Here we search for the share of Te replaced by S that gives Sc3BiTe4Se2 (single layer) a band gap of 0.94 eV, with a tolerance of 0.05 eV, by running PBE calculations in VASP. Runs are available at 0, 25, 50, 75 and 100 % and at no other settings.

The first run, at 50 %, gives 0.81 eV. Since the value is too low and one run gives no direction, we probe at 100 %. This gives 1.71 eV.

Now the target is bracketed by 50 % and 100 %. A run at 75 %, between the two, gives 0.96 eV. We are now close enough to the target of 0.94 eV, and the search is complete after three runs. For the exact value of 0.94 eV, interpolation between the runs suggests about 71.7 %.

It helps to collect all the runs in one place, so the table below gives them in the order they were made.

```
share replaced (%)  band gap (eV)
50                           0.81
100                          1.71
75                           0.96
```